For CuI (zinc blende), the question is which pressure gives a width of the top valence band of 1.34 eV within 0.02 eV. Each run is a PBE calculation in the unnamed plane-wave code. The entries for this crystal cover -2, -1, 0, 1.8, 4.2, 9, 18, 30, 45 and 60 GPa and no other settings.

The search begins at 30 GPa with a result of 3.00 eV. Since the result exceeds the target and a single run cannot show the direction, 0 GPa is tried next. The result is 1.47 eV.

The last two results, joined by a straight line, point to about -2.5 GPa. At -2 GPa, the nearest setting, the result is 1.28 eV. A linear estimate through the last two points gives about -1.4 GPa, so the next run is at -1 GPa. It yields 1.38 eV. Settings -2 GPa and -1 GPa are adjacent and their results enclose the target of 1.34 eV. Neither lies within the tolerance, so the search ends without a match. The nearest result is 1.38 eV, from -1 GPa. Interpolating linearly gives about -1.4 GPa.

The runs described above appear in the following table in order of execution.

| pressure (GPa) | top valence band width (eV) |
|---|---|
| 30 | 3.00 |
| 0 | 1.47 |
| -2 | 1.28 |
| -1 | 1.38 |